The goal is a density of 6.071 g/cm³, within 0.010 g/cm³, for AlNi (CsCl type), and the setting we vary is the share of Ni replaced by Co. All runs use PBEsol in VASP 6.6.1. Runs are only possible at the following settings: 0, 25, 50, 75 and 100 %.

The search begins at 75 %, where the value is 6.256 g/cm³. This is too high, and a single run does not tell us which way to go, so a second run is made at 50 %. It gives 6.186 g/cm³. Drawing a straight line through the last two results puts the target near 9 %, so we run at 0 %, the closest setting available, and get 6.067 g/cm³. With that, the result sits within the tolerance of the target, and the search closes after three runs.